I ask at which strain along [0001] under uniaxial stress the mean nearest-neighbour distance of InAg (P3m1) reaches 2.9820 Å, within 0.0020 Å, and answer this with PET-OMat-S calculations in UPET. I could only run calculations at -0.8, 0, +0.8 and +1.6 %, so the answer is restricted to these settings.

At 0 %, the first calculation yields 2.9731 Å. At this point my result was too low. It is known that stretching a crystal usually moves its atoms apart, so the next setting I chose was +0.8 %, and it yielded 2.9826 Å.

The result agrees with 2.9820 Å within the tolerance, which concluded the search. In total I made two runs. I estimate by interpolation between the runs that 2.9820 Å exactly is reached at about +0.749 %.